Calculations with PBE in GPAW serve to determine the share of Si replaced by Ge at which Ta2PtWSi4 (Pm) reaches a density of 12.31 g/cm³, within 0.07 g/cm³. Calculations can be carried out only at the following settings: 0, 25, 50, 75 and 100 %.

The search starts at 0 %, which gives 11.64 g/cm³.
With the first run at the end of the available range and its result too low, all remaining candidates lie on one side. 50 % is tried next and gives 12.31 g/cm³.
Here the result falls within the tolerance, which concludes the search.